Which of 10 films that contain vanadium has a surface energy of 0.51 J/m², within 0.09 J/m², is determined with r2SCAN in VASP 6.6.1, the surface energy being calculated for one candidate at a time. The table below lists the mean nearest-neighbour distance of the candidates as known from earlier calculations.

```
candidate      crystal structure    film  mean nearest-neighbour distance (Å)
NbVCO(11-20)                 R3m   9.1 Å                                2.010
NbVBi2O8(100)              I-4m2   3.7 Å                                1.855
ZrVC2(11-20)                R-3m   6.2 Å                                1.997
ZrV2N3(10-10)              P-3m1   5.2 Å                                1.903
Ti4VN5(001)                 Immm  14.8 Å                                2.058
NbVO5(010)                    Cm   7.4 Å                                1.734
YVO4(001)                 I4_1/a   5.6 Å                                1.805
LaVO4(110)              I4_1/amd   5.3 Å                                1.825
MgV2O6(010)                 C2/m   3.5 Å                                1.723
VMoN2(10-10)               P-3m1   9.6 Å                                2.033
```

It is known from earlier results for films that contain vanadium that the surface energy is mostly higher when the mean nearest-neighbour distance is larger. The search is directed accordingly. A surface energy of 2.80 J/m² is obtained for the first candidate, ZrVC2(11-20). The result exceeds the target, and a candidate with a smaller mean nearest-neighbour distance is therefore chosen, namely MgV2O6(010) (1.723 Å). It yields 0.44 J/m². The target is met by this crystal, so no further candidates are examined.